We searched for the biaxial strain in the (001) plane that brought the in-plane stress of Zr3Ga2 (P4/mbm) to −2.351 GPa, to within 0.200 GPa, using PET-OMAD-S calculations in UPET 0.3.1. Only a fixed set of settings was available for the simulations: -1.5, -0.75, +0.75 and +1.5 %.

The initial run was made at −0.75 % and gave −1.155 GPa.

With the current value too high, the search drew on a basic fact: more stretching needs more tensile stress. Following it, the next run was made at −1.5 % and gave −2.246 GPa. That was close enough to −2.351 GPa, and the search ended after two runs.